Calculations with PBE in GPAW are used to find the biaxial strain in the (001) plane at which the maximum zone-centre phonon frequency without LO shift of Al2Mo (P4/mmm) comes to 379 cm⁻¹, to within 2 cm⁻¹. Calculations are available only at -1.5, -0.75, 0, +0.75 and +1.5 %.

Initially, a run is made at +1.5 %. It returns 351 cm⁻¹. A value that is too low at the very edge of the range leaves only one direction open. Accordingly, +0.75 % is tried next, with a result of 361 cm⁻¹. A linear estimate from the last two runs places the target at about -0.60 %. The run is made at -0.75 %, the nearest available setting, and gives 380 cm⁻¹. This is within the tolerance of the target, and the search ends here.